The strain along [001] under uniaxial stress at which Si3SnC4 (Amm2) reaches a given minimum direct gap

To find the strain along [001] under uniaxial stress at which Si3SnC4 (Amm2) has a minimum direct gap of 1.35 eV (within 0.01 eV), calculations were run with PBE using GPAW 26.7.0. Within this data set, results can only be looked up at 0, +1.5, +3 and +4.5 %.

At +3 %, the first calculation gives 1.40 eV. That is too high, but one result alone does not tell which way to move. So the next run is at +4.5 %, which gives 1.44 eV. From a straight line through the last two points, the target lies at about +1.1 %. The run at +1.5 %, which is closest to that, gives 1.35 eV. This is within the tolerance, and the search ends after three runs.

The following table gives each of these runs in turn, in the same order as they were carried out.

| strain (%) | minimum direct gap (eV) |
|---|---|
| 3 | 1.40 |
| 4.5 | 1.44 |
| 1.5 | 1.35 |